Target: electron affinity of 3.7 eV, tolerance 0.1 eV. Candidates: 12 films with (001) faces that contain oxygen. Method: PBEsol. Program: Quantum ESPRESSO. Calculations are made one candidate at a time.

Table: mean nearest-neighbour distance of each candidate, taken from earlier calculations.

| candidate | crystal structure | film | mean nearest-neighbour distance (Å) |
|---|---|---|---|
| Al2Ga2GeO8(001) | C2/m | 15.2 Å | 1.83 |
| NbAlO4(001) | C2/m | 18.5 Å | 1.86 |
| Ba2PdO3(001) | Immm | 13.2 Å | 2.24 |
| TiO2(001) | P4_2/mnm | 4.4 Å | 1.86 |
| NaLiV2O6(001) | C2/c | 10.7 Å | 1.78 |
| HfO2(001) | – | 8 Å, Hf at the surface | 1.99 |
| ScTaO4(001) | C2/m | 6.5 Å | 1.92 |
| Al2O3(001) | C2/m | 16.4 Å | 1.78 |
| Hf3Ge2O10(001) | – | 8 Å, Ge at the surface | 1.89 |
| Al2Ge2O7(001) | C2/c | 9.1 Å | 1.75 |
| Sr2PdO3(001) | Immm | 12.7 Å | 2.17 |
| SrWO4(001) | I4_1/a | 11.8 Å | 1.92 |

Selection rule, valid for films with (001) faces that contain oxygen: a larger mean nearest-neighbour distance mostly indicates a smaller electron affinity, according to earlier results. The search begins with Al2Ga2GeO8(001), which gives 5.3 eV. The value is too high. HfO2(001), with its larger mean nearest-neighbour distance of 1.99 Å, is calculated next and yields 2.0 eV. The value is too low. NbAlO4(001), with its smaller mean nearest-neighbour distance of 1.86 Å, is calculated next and yields 3.7 eV. This is the crystal that was looked for. No further candidates are examined.